### Adjusting the Young's modulus of Sc4Al3InN8 (P2/m) by share of Al replaced by Ga

The question addressed here is which share of Al replaced by Ga gives Sc4Al3InN8 (P2/m) a Young's modulus of 338.79 GPa, with a tolerance of 3.00 GPa. The answer is obtained from PET-OMAD-S calculations in UPET 0.3.1. Runs can be carried out at 0, 33.3, 66.7 and 100 % only.

At 100 %, the starting point, the calculation returns 302.57 GPa. At the extreme setting used first, the computed value is too low. The remaining settings lie on a single side, and 66.7 % is taken next. It gives 314.34 GPa. Moving in the same direction as before, the next run is made at 33.3 %. It gives 339.82 GPa. This result is within the tolerance, and the search ends after three runs. By interpolation between the runs, exactly 338.79 GPa corresponds to a setting of approximately 34.7 %.